I search for the thickness of a film with (100) faces that gives YSc2InN4 (I4/mmm) a minimum direct gap of 1.16 eV, within 0.01 eV. The runs use LDA in CP2K 2026.2. Before these calculations, r2SCAN serves to relax the crystal structures. Keep in mind that the setup allows 4.6, 7, 9.3 and 11.6 Å and nothing else.

My first run is at 9.3 Å. It gives 0.92 eV. That is too low, and one run does not tell me which way to go, so I make a second run at 7 Å. It gives 1.01 eV. The step helps but falls short, so 4.6 Å is next. It gives 1.17 eV. This lies within the tolerance, so I stop the search.